Calculations with LDA, run in VASP, are used to find the share of Si replaced by Sn at which SiC (zinc blende) has a mean nearest-neighbour distance of 1.9309 Å to within 0.0100 Å. Only the following settings can be calculated: 0, 25, 50, 75 and 100 %.

Starting at 75 % gives 2.0072 Å. Too high, but a single run cannot show which way to go. A second run at 50 % gives 1.9718 Å. By a linear estimate the target lies at about 21 %. The nearest setting is 25 %, and it returns 1.9295 Å. That is close enough to 1.9309 Å, and the search finishes here.